The aim is to identify, among 9 crystals of space group I4/mcm, a crystal whose formation energy is −1.67 eV/atom within 0.10 eV/atom. Calculations with PBE in Quantum ESPRESSO are performed on one candidate at a time.

For all candidates, the mean atomic mass is available beforehand and appears in the table that follows.

```
candidate  mean atomic mass (u)
SrTiO3                     36.7
SrRuO3                     47.3
LuYO3                      62.4
SrPbO3                     68.6
MgPbSe2                    97.4
AlBiO3                     56.8
HgPbSe2                   141.4
CaSnO3                     41.4
KInF4                      38.3
```

For crystals of space group I4/mcm, the mean atomic mass and the formation energy have been found to rise together in most cases, which informs the selection of the next candidate.

1. The search begins with AlBiO3, for which the calculation gives −2.01 eV/atom.
2. The value lies below the target. The next candidate is therefore SrPbO3, with a higher mean atomic mass of 68.6 u, and its calculation yields −1.68 eV/atom.

The value lies within the tolerance of the target, and the crystal sought has been identified after two runs.